### A search of crystals that contain sulfur for a given maximum instantaneous d-shell moment

Which of 15 crystals that contain sulfur has a maximum instantaneous d-shell moment of 4.79 μB, within 0.20 μB? To find out, the maximum instantaneous d-shell moment was calculated for one candidate after another with PBEsol+DMFT in w2dynamics. All structures had first been relaxed with r2SCAN, and these relaxed structures were then used for the calculations. DMFT describes the paramagnet at 600 K.

For each of the candidates, the maximum lasting d-shell moment is known from previous calculations. These values are given below.

| candidate | structure | max. lasting moment of a d shell (μB) |
|---|---|---|
| V5S4 | I4/m | 0.25 |
| MgNb2S4 | Pnnm | 0.05 |
| LaNbS4 | I4_1/a | 0.00 |
| Cu3SbS4 | P1 | 0.02 |
| Sr2FeCuSO3 | P4/nmm | 4.65 |
| TiS2 | I4_1/amd | 0.00 |
| TlFeAg2S4 | I-4 | 3.27 |
| Ba6Ni5S15 | R32 | 0.27 |
| TiV3S8 | Immm | 0.54 |
| NiWS4 | P2/c | 0.14 |
| MnS | rock salt | 4.54 |
| Sr2Ni2S5O | Amm2 | 0.15 |
| TiZnCu2Se2S2 | Ama2 | 0.37 |
| Sr2CuS3 | Immm | 0.01 |
| CuS | zinc blende | 0.03 |

Among crystals that contain sulfur, previous results show that the maximum instantaneous d-shell moment is mostly larger where the maximum lasting d-shell moment is larger, so the choice was guided by the maximum lasting d-shell moment. The search started with Ba6Ni5S15, giving a maximum instantaneous d-shell moment of 1.08 μB. The value is below the target, so the next candidate has a larger maximum lasting d-shell moment. This is Sr2FeCuSO3 (4.65 μB), which gives 4.68 μB. Since this is within the tolerance, the search ended here with the crystal that was being looked for, having needed two runs.